## Finding the share of Te replaced by S at which WMoTe4 (single layer) has the formation energy we want

Take WMoTe4 (single layer). We change its share of Te replaced by S until the formation energy is -0.47 eV/atom, within 0.04 eV/atom. The calculations are PBE, done in Quantum ESPRESSO. The catch is that runs exist for 0, 25, 50, 75 and 100 % and for nothing in between.

The search begins at 100 %, which gives -0.87 eV/atom. At the extreme setting used first, the computed value is too low. The remaining settings lie on a single side, and 75 % is taken next. It gives -0.65 eV/atom.

From a straight line through the last two runs, the target sits at roughly 55 %. Running at 50 %, the closest option, gives -0.49 eV/atom. This meets the target -0.47 eV/atom within the tolerance. No more runs are needed.